This search looks for the biaxial strain in the (0001) plane that gives CuSe (P6_3/mmc) a strain normal to the plane of −0.5 %, within 0.1 %. All runs use LDA in GPAW 26.7.0. The available settings are -2.4, -1.2, +1.2 and +2.4 %, and no others can be run.

Starting at −2.4 %, we get 1.2 %.

We know that a crystal that is stretched in a plane usually gets thinner across it. With the current value too high, that points toward −1.2 %, which comes out at 0.6 %.

A straight line through the last two runs reaches the target at about +1.0 %. The nearest available setting is +1.2 %, which gives −0.5 %.

That lands within the tolerance, so we are done after three runs.